# Screening of crystals of space group R-3m for a set minimum optical phonon frequency

This search looks among 8 crystals of space group R-3m for a minimum optical phonon frequency of 142.11 cm⁻¹, within 4.00 cm⁻¹, calculating one candidate at a time with vdW-DF-C09 in SIESTA. The mean atomic mass of each candidate is already known and is listed below.

| candidate | mean atomic mass (u) |
|---|---|
| NaGaSe2 | 62.7 |
| ZnCl2 | 45.4 |
| Bi2Te3 | 160.2 |
| NiCl2 | 43.2 |
| MgHgO2 | 64.2 |
| HgCl2 | 90.5 |
| CdCl2 | 61.1 |
| LiBiBr4 | 89.3 |

The choice is guided by earlier results for crystals of space group R-3m: those with a higher mean atomic mass mostly have a lower minimum optical phonon frequency.

NiCl2 is the first candidate. Its minimum optical phonon frequency is 174.78 cm⁻¹. Too high. Next comes NaGaSe2, whose mean atomic mass is higher at 62.7 u, and it gives 84.77 cm⁻¹. Drawing a straight line through the last two results points to a mean atomic mass of about 50.3 u. ZnCl2, with 45.4 u, is nearest among those left and gives 139.09 cm⁻¹. With the target of 142.11 cm⁻¹ met within the tolerance, this crystal is the one that was looked for.